The task is to find the biaxial strain in the (10-10) plane at which Rh3Si2 (P-3m1) has a strain normal to the plane of -2.62 %, within 0.30 %. The runs use MACE-MPA-0 in MACE. The setting must be one of -3, -1.5, +1.5 and +3 %, as no other runs are possible.

The first run, at -1.5 %, gives 1.48 %. Here the value is too high. It is known that a crystal that is stretched in a plane usually gets thinner across it, so +1.5 % is chosen next. The run gives -1.36 %. Next comes +3 %, the available setting nearest to +2.8 %, where a straight line through the last two runs reaches the target. It gives -2.63 %. That result is close enough to the target of -2.62 %, and the search stops after three runs.